This part of the data set asks at which pressure the mean nearest-neighbour distance of ZrTi2Pb3O9 (Cmmm) reaches 2.078 Å, within 0.001 Å. The answer comes from calculations with r2SCAN in the unnamed code. The settings covered by the runs are 0, 2, 4, 6 and 8 GPa. No other settings can be checked with this data.

The first setting tried is 0 GPa, and the result is 2.090 Å.

So far the value is too high. It is known that pressure usually brings the atoms closer together. This points to 4 GPa as the next setting, and the run there gives 2.082 Å.

Drawing a straight line through the last two results puts the target near 6.0 GPa. The closest setting that can be used is 6 GPa, and it gives 2.078 Å.

This meets the target of 2.078 Å within the tolerance. The search took three runs in total.